Which of 12 crystals of space group P4/mmm has a shear modulus of 5.2 GPa, within 1.0 GPa? The shear modulus is calculated for one candidate at a time with MACE-MPA-0 in MACE 0.3.16. The table below lists the volume per atom of each candidate, as known from earlier calculations.

| candidate | volume per atom (Å³) |
|---|---|
| MnFe2Pd9 | 15.0 |
| ZrCrRu2 | 15.5 |
| LaSnB12 | 10.4 |
| La2ScTiO6 | 12.9 |
| RbLaPb2O6 | 15.7 |
| Fe9Ni2Pt | 12.2 |
| Al2Pt9Ge | 15.2 |
| SmTiSO2 | 14.8 |
| Rb6BiAs | 42.4 |
| Cr2FeSnC | 12.1 |
| Al2Co6C | 10.7 |
| Mn2ZnFeC | 11.5 |

Among crystals of space group P4/mmm, a larger volume per atom has in earlier results mostly gone together with a lower shear modulus. The search draws on this tendency.

1. Starting with La2ScTiO6, we obtain 86.7 GPa.
2. The next candidate, Rb6BiAs, has a larger volume per atom of 42.4 Å³, since the last result was too high. It gives 4.8 GPa.

This meets the target of 5.2 GPa within the tolerance. The crystal sought has been found after two runs.